# Which of the crystals of four elements came closest to the wanted volume per atom

Which of 8 crystals of four elements had a volume per atom of 11.843 Å³, within 0.700 Å³? To find out, we calculated the volume per atom of one candidate at a time, using MACE-MPA-0 in MACE. To guide the search, we used the mean atomic mass, which was already known for all candidates. The table below gives it.

| candidate | structure | mean atomic mass (u) |
|---|---|---|
| GaIn3Sb3P | Pm | 101.30 |
| YMg2VO6 | Cc | 28.45 |
| CoNi3SiGe3 | Pm | 60.12 |
| GaCuC2O6 | R-3 | 25.33 |
| La2YScO6 | P3m1 | 50.77 |
| SrAg4PbO4 | C2 | 79.03 |
| SbAsTe2Se | Imm2 | 106.17 |
| Cd8TeSe3S4 | P3m1 | 87.00 |

We used a trend seen in earlier results for crystals of four elements: those with a higher mean atomic mass mostly had a larger volume per atom. This guided which candidate we picked. We began with SrAg4PbO4 and obtained a volume per atom of 18.982 Å³. The last value was too high, so we looked for a lower mean atomic mass. With 50.77 u, La2YScO6 fit, and it gave 14.481 Å³. A straight line through the last two results gave about 34.21 u for the mean atomic mass we needed. The closest candidate still available was YMg2VO6, at 28.45 u, and it gave 12.871 Å³. Too high. We moved to a crystal with a lower mean atomic mass and chose GaCuC2O6, at 25.33 u. Its result was 10.079 Å³. At this point the search stopped without a match. Based on the results so far and the rule that guided the search, the crystal we wanted should have had a mean atomic mass between 25.33 u and 28.45 u, but none of the untried candidates fell in that range. The closest result came from YMg2VO6, with 12.871 Å³.